Here we search among 12 crystals of space group R3m for a mean nearest-neighbour distance of 2.7206 Å. A result within 0.0300 Å counts as a match. We calculate the candidates one after another with MACE-MPA-0 in MACE.

For each candidate, the mean atomic mass is already available. The table below lists it.

| candidate | mean atomic mass (u) |
|---|---|
| KAgO | 54.32 |
| MgZn4S5 | 44.61 |
| Ga7Sb3P4 | 69.80 |
| AlInAs2 | 72.91 |
| K2MoBr3Cl3 | 57.80 |
| LaLuBiAs | 149.45 |
| Mg6CdTe5Se2 | 75.30 |
| Ti3NbCN3 | 36.32 |
| ScZnAlO4 | 28.76 |
| Ca3AsPO8 | 27.24 |
| InB6Sb5P2 | 60.74 |
| Al2CO | 20.49 |

Among crystals of space group R3m, a higher mean atomic mass mostly goes together with a larger mean nearest-neighbour distance, as earlier results show. This gives us a useful hint for choosing the next candidate.

The first candidate is Ga7Sb3P4. Its mean nearest-neighbour distance comes out as 2.4517 Å. Too low. So the next pick has a higher mean atomic mass. Mg6CdTe5Se2, with 75.30 u, gives 2.7294 Å. Because this result is within the tolerance, this crystal is the one we were looking for.